This entry tracks a search for the share of Zn replaced by Mg that brings the band gap of ZnSiN2 (R3m) to 1.6 eV, within 0.1 eV, using PBE+D3(BJ) calculations in VASP. Bear in mind that we can only look at 0, 33.3, 66.7 and 100 %, since those are the settings for which runs can be done here.

The first run, at 0 %, gives 0.7 eV.

The first run sat at one end of the available settings and its value came out too low. That leaves only the settings on one side, so the next run uses 66.7 %, which gives 1.3 eV.

The last step went the right way but not far enough, so the next run is at 100 %, further on. It gives 1.6 eV.

This is within the tolerance of the target, so the search stops here after three runs.